## HfSi2 (Cmcm): volume per atom controlled by share of Hf replaced by Zr

The volume per atom of HfSi2 (Cmcm) is to be brought to 16.20 Å³, within 0.02 Å³, by varying the share of Hf replaced by Zr. Each run is a PET-OMAD-S calculation in UPET. The accessible settings are limited to 0, 25, 50, 75 and 100 %.

A first run at 50 % yields 16.10 Å³. Since the value is too low and the direction is not yet known, the next run is at 0 %. It gives 15.91 Å³.

By a straight line through the last two points, the target lies at about 76 %. 75 % is nearest and gives 16.20 Å³. This lies within the tolerance of the target, so no further run is needed. Total: three runs.

The table lists every run, in order of execution.

| share replaced (%) | volume per atom (Å³) |
|---|---|
| 50 | 16.10 |
| 0 | 15.91 |
| 75 | 16.20 |